Target: mean nearest-neighbour distance of SnPbTeSe (P4/mmm) at 3.000 Å ± 0.003 Å. Variable: pressure. Method LDA, program GPAW. Runs are available only at 0, 1, 2, 3 and 4 GPa.

Run 1, at 0 GPa: 3.064 Å. 2 GPa was chosen next because pressure usually brings the atoms closer together and the value so far is too high. It gives 3.029 Å. From a linear fit to the last two runs, target near 3.7 GPa. Closest setting 4 GPa gives 2.999 Å. This is within the tolerance around the target of 3.000 Å, so the search ends here after three runs.